## Finding the biaxial strain in the (0001) plane that gives W3MoSe6S2 (P3m1) a chosen effective hole mass

This section finds the biaxial strain in the (0001) plane at which the effective hole mass of W3MoSe6S2 (P3m1) comes to 0.973 mₑ, within 0.009 mₑ, using calculations with LDA in SIESTA. All structures used here had previously been relaxed with PBE+D3(BJ). Calculations are available only at -1.6, -0.8, 0 and +0.8 %.

A first run at +0.8 % yields 0.929 mₑ. At the first setting, which lies at the edge of the range, the value was too low. The search continues on the only side left, with 0 %, and the result is 0.979 mₑ. This meets the target of 0.973 mₑ within the tolerance, which ends the search.